Question: at which strain along [0001] under uniaxial stress does the density of CrWN2 (P-3m1) reach 11.84 g/cm³, within 0.01 g/cm³? Calculations with SevenNet-l3i5 in SevenNet are used to find out. Calculations are limited to -2, -1, 0, +1 and +2 %.

Run 1, at 0 %, yields 11.92 g/cm³. So far the value is too high. Known from physics: stretching a crystal usually lowers its density. Next run uses +2 % and gives 11.75 g/cm³.

Straight-line estimate: +0.9 %. The run at +1 %, nearest to it, yields 11.84 g/cm³. Close enough to 11.84 g/cm³. Stopped after three runs.